### Determination of the strain along [100] under uniaxial stress that sets the maximum zone-centre phonon frequency without LO shift of Mg2ZnCdO4 (Pm)

This section determines the strain along [100] under uniaxial stress for which Mg2ZnCdO4 (Pm) has a maximum zone-centre phonon frequency without LO shift of 590.2 cm⁻¹, with a tolerance of 0.5 cm⁻¹. The calculations were done with VASP at the PBEsol level. Settings other than -0.8, 0, +0.8 and +1.6 % cannot be run.

Run 1 at 0 % gives 587.6 cm⁻¹. As the value is too low and one run gives no direction, a second calculation is performed at +1.6 %, with the result 581.0 cm⁻¹. A linear estimate from the last two points puts the target near -0.63 %. The run at -0.8 %, the closest available setting, gives 590.2 cm⁻¹. The result is within the tolerance, so no further runs are needed. Total: three runs.